Adjusting the strain along [11-20] under uniaxial stress to set the volume per atom of Sc4InN5 (R-3m)

The aim was to find the strain along [11-20] under uniaxial stress that brings the volume per atom of Sc4InN5 (R-3m) to 11.51 Å³, within a tolerance of 0.01 Å³, on the basis of PET-MAD-S 1.6 calculations carried out in UPET. Runs can be carried out only at -1.5, -0.75, 0, +0.75 and +1.5 %, with no intermediate settings.

The first run, at +1.5 %, gives 11.62 Å³.

It is known that stretching a crystal usually gives it more volume. As the value reached so far is too high, the search moves to the side this points to, where 0 % gives 11.51 Å³.

The value is within the tolerance, which ends the search.